We seek, among 13 crystals of space group P2 that contain oxygen, a crystal with a minimum direct gap of 2.849 eV. A deviation of 0.100 eV is accepted. Each candidate is calculated separately with PBE, using SIESTA 5.4.2. The formation energy of each candidate is known from earlier calculations. The values are listed below.

| candidate | formation energy (eV/atom) |
|---|---|
| ZrHf2SiO8 | -3.2484 |
| SiGePbO6 | -1.4019 |
| LaYTa2O8 | -3.3126 |
| ZrSiGeO6 | -2.3906 |
| CdHgW2O8 | -1.7815 |
| LaLuTa2O8 | -3.2468 |
| LaScTa2O8 | -3.2356 |
| K6BiSbO8 | -1.5031 |
| HfSiGeO6 | -2.4087 |
| MgCdW2O8 | -2.1797 |
| ZnCdW2O8 | -1.9018 |
| ZrHf2TiO8 | -3.4760 |
| NaAlMo2O8 | -2.1955 |

Earlier results for crystals of space group P2 that contain oxygen show a pattern. Those with a higher formation energy mostly have a smaller minimum direct gap. This guides the choice of candidates.

We begin with LaScTa2O8. The result is 3.997 eV. Too high. We move to a higher formation energy and select ZrSiGeO6, with -2.3906 eV/atom. There the value is 4.418 eV. The result for ZrSiGeO6 moved away from the target, against the rule of thumb. The formation energy is not all that counts. The search continues. As the value exceeds the target, a crystal with a higher formation energy is chosen next. This is SiGePbO6, at -1.4019 eV/atom, and the result is 1.357 eV. A linear estimate from the last two results points to a formation energy near -1.8838 eV/atom. The closest candidate left is ZnCdW2O8, with -1.9018 eV/atom. Its value is 2.905 eV. The result matches the target of 2.849 eV. This crystal is the one sought.